### Adjusting biaxial strain in the (010) plane to reach a target mean nearest-neighbour distance in BaSn2PbO6 (Pmm2)

The aim of this series is to determine at which biaxial strain in the (010) plane the mean nearest-neighbour distance of BaSn2PbO6 (Pmm2) reaches 2.1646 Å, within 0.0020 Å. Calculations with PBEsol in VASP are used to answer this. The available settings are limited to -4.5, -3, -1.5 and 0 %, and calculations at intermediate values are not possible.

The initial run was made at 0 % and produced 2.1772 Å. Because stretching a crystal usually moves its atoms apart, a value that is too high indicates which side of the range to pursue. The run at −1.5 % was chosen on that basis and yields 2.1639 Å. The search is therefore complete, having required two runs in total.